The volume per atom of LiNiO2 (P4/mmm) is to be brought to 8.310 Å³, within 0.010 Å³, by adjusting the biaxial strain in the (110) plane. All runs use PBE in SIESTA 5.4.2. The runs were restricted to -0.75, 0, +0.75 and +1.5 %, and no other settings can be evaluated.

The first run, at 0 %, gives 8.148 Å³. At this stage the result is too low. It is known that stretching a crystal usually gives it more volume. The search therefore moves to +1.5 %, where the value is 8.307 Å³. This lies within the tolerance, and the search ends here.